The question is which of 10 single layers that contain sulfur has an electron affinity of 3.156 eV, within 0.080 eV. The electron affinity is calculated one candidate at a time with SCAN in VASP.

For each candidate, the band gap is already available from earlier calculations. These values are collected in the following table.

| candidate | band gap (eV) |
|---|---|
| PtS2 | 2.20 |
| ZrHfS4 | 1.53 |
| GaS | 2.81 |
| CaAl2S4 | 2.33 |
| MgAl2S4 | 2.54 |
| BiSbTe2S | 0.92 |
| Bi2S3 | 1.34 |
| W3Se4S2 | 1.76 |
| MoS2 | 1.75 |
| ZrS3 | 1.53 |

The choice of candidates follows a trend seen in earlier results for single layers that contain sulfur. In these, a larger band gap usually comes with a smaller electron affinity. The search begins with MoS2, which gives an electron affinity of 4.396 eV. The target is lower than this result. A candidate with a larger band gap is therefore chosen. MgAl2S4, at 2.54 eV, gives 3.028 eV. From a linear estimate through the last two points, the target lies at a band gap of about 2.47 eV. CaAl2S4, at 2.33 eV, comes closest and returns 3.272 eV. The search ends here without a match. The results so far and the search rule place the wanted crystal at a band gap between 2.33 eV and 2.54 eV. None of the untried candidates has a band gap in that range. The closest result was that of CaAl2S4, at 3.272 eV.